Runs in GPAW with PBE are used to find the strain along [001] under uniaxial stress at which the minimum direct gap of KAuO2 (Cmcm) comes to 1.70 eV, to within 0.01 eV. The choice is restricted to -2, -1, 0, +1 and +2 %.

At 0 %, the first calculation gives 1.85 eV. The value is above the target. With only one run the direction is unclear, so +2 % is tried next, giving 1.70 eV. This is close enough, and the search ends.